Screening crystals with the rutile structure by their lattice parameter c

The task is to find, among 10 crystals with the rutile structure, a crystal with a lattice parameter c of 4.4138 Å, give or take 0.0700 Å. Calculations with AM05, carried out in SIESTA 5.4.2, are made for one candidate after another. The mean atomic mass is already known for every candidate, and the table below lists it.

```
candidate,mean atomic mass (u)
ZrO2,41.07
WO2,71.95
SrBr2,82.48
PbBr2,122.34
FeCl2,42.25
FeF2,31.28
SnBr2,92.84
TiO2,26.62
HfO2,70.16
MnF2,30.98
```

In earlier results for crystals with the rutile structure, a higher mean atomic mass has mostly been accompanied by a larger lattice parameter c. We use this trend to decide which of the candidates to examine.

1. The first candidate is WO2, and its lattice parameter c comes out as 2.6779 Å.
2. Because the last value is too low, the next candidate should have a higher mean atomic mass. PbBr2, at 122.34 u, is chosen and yields 4.6159 Å.
3. Being above the target, the result points toward a lower mean atomic mass, so we calculate SnBr2 (92.84 u) and find 4.4557 Å.

This is within the tolerance around the target of 4.4138 Å, so the crystal sought has been found.